Finding the thickness of a film with (11-20) faces that gives Mg2PBr (R3m) a chosen ionisation energy

Our target is an ionisation energy of 5.27 eV for Mg2PBr (R3m), within 0.01 eV. We vary the thickness of a film with (11-20) faces and calculate each setting with SCAN in VASP. Before these calculations, we relax the crystal structures with PBE. We restrict the search to 4.2, 8.5, 12.7 and 16.9 Å, since these are the only settings at which a run is possible.

We start with 4.2 Å and obtain 5.52 eV. Our first choice is the setting at one end of the range, and the result is too high. Only one side is left to search. We continue with 12.7 Å, which gives 5.31 eV. The value approaches the target but does not reach it. At 16.9 Å, further along, we get 5.27 eV. With this value inside the tolerance, the search is complete after three runs.